Among 13 crystals that contain aluminium, we look for a maximum zone-centre phonon frequency without LO shift of 279 cm⁻¹ within 20 cm⁻¹, computing each candidate with PBEsol in VASP 6.6.1.

The following table gives the bulk modulus of the candidates, as obtained in earlier calculations.

```json
[
  {"candidate": "Al3Pt (Pm-3n)", "bulk modulus (GPa)": 137},
  {"candidate": "Y3Sc2AlN6 (P2/m)", "bulk modulus (GPa)": 186},
  {"candidate": "AlGa2In3P6 (Pm)", "bulk modulus (GPa)": 75},
  {"candidate": "TaAl3Rh2 (P4mm)", "bulk modulus (GPa)": 180},
  {"candidate": "ScAl2InN4 (P4mm)", "bulk modulus (GPa)": 207},
  {"candidate": "Al4As3P (Cm)", "bulk modulus (GPa)": 76},
  {"candidate": "TiAl3 (I4/mmm)", "bulk modulus (GPa)": 112},
  {"candidate": "AlCo3C (Pm-3m)", "bulk modulus (GPa)": 257},
  {"candidate": "AlIn2AsN2 (Imm2)", "bulk modulus (GPa)": 109},
  {"candidate": "ScAlGa2Se6 (R3)", "bulk modulus (GPa)": 73},
  {"candidate": "AlGaB2N4 (R3m)", "bulk modulus (GPa)": 252},
  {"candidate": "Al2InP2N (Imm2)", "bulk modulus (GPa)": 100},
  {"candidate": "LiAlPtSn (F-43m)", "bulk modulus (GPa)": 109}
]
```

Earlier results indicate that, among crystals that contain aluminium, the maximum zone-centre phonon frequency without LO shift is mostly higher when the bulk modulus is higher. We let this guide the search. For TiAl3, the first candidate, we obtain a maximum zone-centre phonon frequency without LO shift of 350 cm⁻¹. The result lies above the target. We move to a lower bulk modulus and choose Al2InP2N (100 GPa), which yields 709 cm⁻¹. With Al2InP2N we move away from the target despite its bulk modulus. We keep searching. To lower the result, we pick ScAlGa2Se6, whose bulk modulus is lower at 73 GPa. The calculation gives 277 cm⁻¹. With its value inside the tolerance around the target of 279 cm⁻¹, this crystal completes the search after three runs.